**A target effective hole mass among crystals that contain gallium**

Among 11 crystals that contain gallium, we seek one with an effective hole mass of 0.163 mₑ, allowing a deviation of 0.020 mₑ. Each candidate is calculated separately with PBE+D3(BJ), using VASP. Earlier calculations supply the band gap of the candidates, and the table below gathers these values.

\begin{tabular}{lr}
\hline
candidate & band gap (eV) \\
\hline
Ga5In3TeSe7 (Cm) & 0.461 \\
AlGaS3 (R3c) & 1.661 \\
GaAlP2 (P3m1) & 1.499 \\
GaIn3Se4 (P1) & 0.762 \\
Al4Ga2Sb3As3 (Pm) & 0.439 \\
Ga2In6Se5S3 (Pm) & 0.561 \\
Ga2B4P3N3 (Amm2) & 0.680 \\
Ga2TeSe (P6\_3mc) & 0.339 \\
Al2GaBN4 (Amm2) & 1.830 \\
Al2GaSe2S (Cm) & 1.218 \\
Al2GaB3As3N3 (P-62m) & 0.530 \\
\hline
\end{tabular}

Earlier results for crystals that contain gallium show that those with a larger band gap mostly have a larger effective hole mass, and this guided the choice of candidates.

The search begins with GaIn3Se4, and the calculation gives 0.235 mₑ.

To bring the value down, the search turns to Ga2B4P3N3, which has a smaller band gap of 0.680 eV. Its result is 0.640 mₑ.

Contrary to the rule of thumb, Ga2B4P3N3 took the value further from the target. The band gap evidently does not decide the outcome by itself, and the search goes on. Being above the target, this calls for a smaller band gap. The next candidate is therefore Al4Ga2Sb3As3, whose band gap of 0.439 eV leads to 0.134 mₑ.

According to a linear estimate based on the last two results, a band gap of about 0.453 eV should meet the target. Of the remaining candidates, Ga5In3TeSe7 lies closest at 0.461 eV, and the calculation returns 0.154 mₑ.

With this the search ended, since this crystal meets the target of 0.163 mₑ, after four runs in total.